Using PET-MAD-S 1.6 in UPET, the mean nearest-neighbour distance is calculated candidate by candidate until one of the 10 crystals of space group P3m1 that contain silicon comes within 0.03 Å of 2.53 Å. Below, each candidate is shown with its mean atomic mass, which is available in advance.

| candidate | mean atomic mass (u) |
|---|---|
| Si7GeC8 | 22.8 |
| Zr2TaSiC4 | 54.9 |
| SiGe4Sn3 | 84.3 |
| Si6Ge3Pb2C5 | 53.8 |
| HfWSi | 130.1 |
| Si4Sn3C5 | 44.0 |
| HfSi5Ge6 | 62.9 |
| HgSiN2 | 64.2 |
| SiSn2Pb | 118.2 |
| Si2SnPbC2 | 67.7 |

Within crystals of space group P3m1 that contain silicon, earlier results point to a larger mean nearest-neighbour distance for those with a higher mean atomic mass, in most cases. This serves as a guide in the search. The search begins with Si4Sn3C5, which gives 2.01 Å. That is too low, so a crystal with a higher mean atomic mass comes next: SiGe4Sn3, with 84.3 u. It gives 2.56 Å. The target of 2.53 Å is met by SiGe4Sn3, at 2.56 Å, and the search ends after two runs.